**Finding the pressure at which Si3GeO8 (P-4m2) reaches a target density**

At what pressure is the density of Si3GeO8 (P-4m2) equal to 2.34 g/cm³, within 0.01 g/cm³? We answer with rigid-ion Morse runs in LAMMPS. The available settings are limited to 0, 3, 6 and 9 GPa.

We begin at 3 GPa and obtain 2.25 g/cm³. Because pressure raises the density, a result that is too low calls for 9 GPa next. It gives 2.34 g/cm³. Close enough to 2.34 g/cm³, within the tolerance. Done.